## The elastic constant C11 of ZrSiO4 (I4_1/amd) as a function of pressure, with a search for a target value

At which pressure does the elastic constant C11 of ZrSiO4 (I4_1/amd) reach 477.35 GPa, within 8.00 GPa? I answer this with PBEsol calculations in VASP. My calculations cover 0, 5, 10 and 20 GPa and nothing else.

The first run, at 0 GPa, gives 406.25 GPa. The first run uses the setting at one end of the range and gives a value that is too low. Only settings on one side remain, so 5 GPa comes next. It gives 450.19 GPa. Drawing a straight line through the last two results, I expect the target at about 8.1 GPa. At 10 GPa, the nearest setting, I get 492.24 GPa. None of the available settings gives a result within the tolerance. The target of 477.35 GPa sits between the values for 5 GPa and 10 GPa, which are neighbours. Of the two, 10 GPa is closer, at 492.24 GPa. Drawing a straight line between them, I estimate the target at about 8.2 GPa.

The table below lists all runs described above, in the order I made them.

| pressure (GPa) | C11 (GPa) |
|---|---|
| 0 | 406.25 |
| 5 | 450.19 |
| 10 | 492.24 |